The aim is to identify, among 9 crystals of space group P1, one whose minimum direct gap equals 3.9 eV within 0.1 eV. Each candidate is calculated separately in VASP 6.6.1 using PBEsol.

For each candidate, the mean nearest-neighbour distance is available from earlier work and appears in the table below.

| candidate | mean nearest-neighbour distance (Å) |
|---|---|
| Al3InB2N6 | 1.7122 |
| ScAlGa2O6 | 1.8570 |
| Cd4Si2GeSnN8 | 1.9112 |
| ZnAg2HgAs2S6 | 2.3389 |
| ScTiInSiO7 | 1.7837 |
| V2SbAsO8 | 1.7903 |
| SiGe2CN4O2 | 1.5805 |
| Mg4Zr2SiGeN8 | 1.9283 |
| Ta3NbO10 | 1.8900 |

In earlier results for crystals of space group P1, those with a larger mean nearest-neighbour distance have, for the most part, a smaller minimum direct gap. The selection of candidates takes this into account.

The initial calculation, for ScAlGa2O6, returns 3.2 eV.

This lies below the target. With its smaller mean nearest-neighbour distance of 1.7837 Å, ScTiInSiO7 is calculated next and gives 3.4 eV.

From the last two results, a linear estimate suggests a mean nearest-neighbour distance of about 1.6004 Å. The nearest candidate still available is SiGe2CN4O2, with a mean nearest-neighbour distance of 1.5805 Å. It returns 3.9 eV.

With this result inside the tolerance, the crystal sought has been found after three runs.